Finding the pressure that gives Al2O3 (R-3c) a set band gap

We want to find the pressure at which the band gap of Al2O3 (R-3c) reaches 8.71 eV, within 0.04 eV. We answer this with calculations using HSE06@PBE in GPAW. Before these calculations, the structures had been relaxed with a different method, PBEsol. The runs are limited to 0, 5, 10 and 15 GPa.

The first result, at 0 GPa, is 7.98 eV.
The search started at one end of the range, and the result was too low. That leaves only the settings on one side. I chose 5 GPa for the next run. The result was 8.24 eV.
A linear estimate from the last two runs gives about 14.0 GPa. The closest setting we have is 15 GPa. The run there gives 8.70 eV.
So the target of 8.71 eV is met within the tolerance. It took three runs.